**Screening crystals that contain selenium for a given elastic constant C11**

Among 14 crystals that contain selenium, I looked for one with an elastic constant C11 of 64 GPa (within 3 GPa), calculating candidates one by one with PBEsol in the unnamed plane-wave code.

The volume per atom of each candidate is known from earlier calculations and is listed below.

| candidate | structure | volume per atom (Å³) |
|---|---|---|
| AlGaIn2Se6 | R3 | 23.1 |
| Hg5Se4S | R3m | 28.1 |
| Cd3Hg2SeS4 | I-4m2 | 25.6 |
| Mg2Zn2CdSe5 | I-4m2 | 24.9 |
| Sn2SeS3 | R-3m | 24.0 |
| GeSe | rock salt | 21.5 |
| Zn3Be2SeS4 | R3m | 17.8 |
| GeSn2Se2S | P3m1 | 23.9 |
| LiAl2AgSe4 | I-4 | 23.4 |
| CdAg2GeSe4 | I-42m | 25.7 |
| MgCd3Te2Se2 | P3m1 | 30.8 |
| Mg5ZnSe6 | P4/mmm | 19.9 |
| Ba2TiMnSe6 | P-3m1 | 24.2 |
| Zn3Be2SeS4 | I-4m2 | 17.7 |

The choice of the next candidate is guided by earlier results for crystals that contain selenium, in which a larger volume per atom mostly coincided with a lower elastic constant C11.

The first candidate is Zn3Be2SeS4 (I-4m2), with a calculated elastic constant C11 of 146 GPa.

Since the result is above the target, I chose a crystal with a larger volume per atom, namely CdAg2GeSe4 (25.7 Å³), which gave 68 GPa.

That is too high, so the next candidate should have a larger volume per atom: Hg5Se4S, at 28.1 Å³. It gave 77 GPa.

The rule of thumb failed for Hg5Se4S, whose result lies further from the target. Clearly the volume per atom is not the only influence. Since the result is above the target, I chose a crystal with a larger volume per atom, namely MgCd3Te2Se2 (30.8 Å³), which gave 63 GPa.

With this result, the crystal sought has been found, after four runs.